Search among crystals of space group Pm that contain nitrogen for a given band gap

Which of 11 crystals of space group Pm that contain nitrogen has a band gap of 2.1 eV, within 0.1 eV? We calculate the band gap for one candidate at a time with SCAN in GPAW 26.7.0. The crystal structures were relaxed with r2SCAN before these calculations.

The table lists the mean atomic mass of each candidate. These values are already known.

```
candidate   mean atomic mass (u)
Sc2AlIn3N6                    45
AlGa2BN4                      29
Si3Ge3N8                      30
AlGaB4N6                      19
Si3GeC2N8                     21
AlGa2BP2N2                    33
HfTaN                        124
Sc2AlBN4                      23
AlIn2BN4                      40
Si3C3N8                       17
ZrHfN                         95
```

In earlier results for crystals of space group Pm that contain nitrogen, the mean atomic mass and the band gap mostly move in opposite directions. A higher mean atomic mass points to a smaller band gap. This guides the search. The first candidate is AlIn2BN4. Its band gap comes out as 1.0 eV. The result is below the target. Next is Si3C3N8, whose mean atomic mass is lower, at 17 u. It gives 2.6 eV. By a straight line through the last two points, the target lies at a mean atomic mass near 24 u. We pick Sc2AlBN4, with 23 u. It gives 0.7 eV. Too low. We pick a candidate with a lower mean atomic mass, AlGaB4N6 (19 u). The result is 3.4 eV. Above the target, so we move to a higher mean atomic mass. Si3GeC2N8 has 21 u and gives 2.1 eV. This is the crystal the search looked for.